This search looked for a crystal among 9 crystals of space group Cmm2 with a formation energy of -0.6365 eV/atom, within 0.1000 eV/atom. The formation energy was computed one candidate at a time, with MACE-MPA-0 in MACE. From earlier calculations, the mean nearest-neighbour distance of every candidate was already known. These values are listed below.

```
candidate    mean nearest-neighbour distance (Å)
Rb2K2SeS4                                  2.787
Hf2TiNbO8                                  2.018
TaAu3Te2S2                                 2.504
ZrHf2Pb3O9                                 2.151
Zr2Ta5NbSi4                                2.646
MnW                                        2.518
Hf2TiNbS8                                  2.428
Ba2SrTi3O9                                 2.087
Hf2TiNbSe8                                 2.550
```

Among crystals of space group Cmm2, a larger mean nearest-neighbour distance had mostly come with a higher formation energy in earlier results, so this trend was followed when picking candidates.

First, Hf2TiNbSe8 was calculated, giving a formation energy of -0.9765 eV/atom. Because the result was too low, the search turned to a larger mean nearest-neighbour distance. Zr2Ta5NbSi4, with a mean nearest-neighbour distance of 2.646 Å, gave -0.6077 eV/atom. This was the crystal that was being looked for, so the search ended.